# The pressure at which Sn (I4_1/amd) reaches a given mean nearest-neighbour distance

Task: find the pressure at which Sn (I4_1/amd) has a mean nearest-neighbour distance of 2.986 Å, within 0.005 Å. The runs use PBEsol in the unnamed plane-wave code. Runs are possible only at 0, 2, 4, 6 and 8 GPa.

We begin at 0 GPa and get 3.018 Å.

At this point the value is too high. The next setting follows from a known fact: pressure usually brings the atoms closer together. So we take 2 GPa. This gives 2.986 Å. This meets the target 2.986 Å. No further runs are needed.